Looking through crystals that contain zirconium for a given minimum direct gap

Among 10 crystals that contain zirconium, which one reaches a minimum direct gap of 0.83 eV within 0.10 eV? The minimum direct gap is calculated for a single candidate at a time, using r2SCAN+rVV10 in VASP 6.6.1.

For each candidate, the mean nearest-neighbour distance is available from previous calculations and is listed below.

| candidate | mean nearest-neighbour distance (Å) |
|---|---|
| ZrTiGe2O8 (I-4m2) | 1.81 |
| ZrTiPb2O6 (Fm-3m) | 2.14 |
| Zr3HfSe8 (P-4m2) | 2.67 |
| ZrC (zinc blende) | 2.20 |
| ZrHf3Te2Se6 (Pm) | 2.70 |
| ZrHf2Se6 (P-31m) | 2.67 |
| Zr4GeO10 (I4/mmm) | 2.17 |
| Zr2SeS3 (P3m1) | 2.61 |
| MgZrN2 (R-3m) | 2.24 |
| ZrO2 (Pnma) | 2.00 |

Among crystals that contain zirconium, a larger mean nearest-neighbour distance has mostly gone together with a smaller minimum direct gap in earlier results. This helps us decide which candidate to try. ZrTiGe2O8 goes first, with a minimum direct gap of 3.37 eV. The value is too high. ZrC has a larger mean nearest-neighbour distance, namely 2.20 Å, so it comes next, giving 0.77 eV. With this result inside the tolerance, the search has found its crystal after two runs.